The question is which of 11 crystals of four elements has a band gap of 2.9 eV, within 0.1 eV. The band gap is calculated with r2SCAN in the unnamed code, one candidate at a time. Known values of the mean nearest-neighbour distance from earlier calculations are listed for all candidates.

| candidate | structure | mean nearest-neighbour distance (Å) |
|---|---|---|
| LaLu3Al4O12 | Im-3m | 1.9939 |
| Al5SbAsP3 | R3m | 2.4132 |
| ZnCd2C3N6 | C2/m | 1.4969 |
| HfCd2SnO6 | C2/m | 2.0834 |
| CaLaRu2O6 | Fm-3m | 2.1261 |
| La2Al3BiO9 | P-3m1 | 2.0418 |
| AlGaCu2S4 | I-42m | 2.2816 |
| AlIn5Sb3As3 | P3m1 | 2.6696 |
| AgSbSeS | R3m | 2.7891 |
| AlGaAu2O4 | R-3m | 1.9946 |
| HfTa2Nb2N5 | R3m | 2.2011 |

Earlier results cover crystals of four elements. Within this group, the band gap is mostly smaller when the mean nearest-neighbour distance is larger. This trend guides the next choice.

The first calculation is for AlGaCu2S4. The result is 1.3 eV. The last result is too low. A crystal with a smaller mean nearest-neighbour distance is next. This is LaLu3Al4O12, with a mean nearest-neighbour distance of 1.9939 Å. It gives 3.7 eV. A linear estimate from the last two results gives a mean nearest-neighbour distance of about 2.0898 Å. The closest remaining candidate is HfCd2SnO6, with 2.0834 Å. Its result is 2.4 eV. Linear estimate: mean nearest-neighbour distance of about 2.0490 Å. Nearest remaining candidate: La2Al3BiO9, at 2.0418 Å. Result: 3.5 eV. Outcome: no crystal found. Range expected for the mean nearest-neighbour distance: 2.0418 Å to 2.0834 Å. This range follows from the results so far and the search rule. No untried candidate lies within it. Closest result: 2.4 eV, obtained for HfCd2SnO6. Runs made in total: four runs.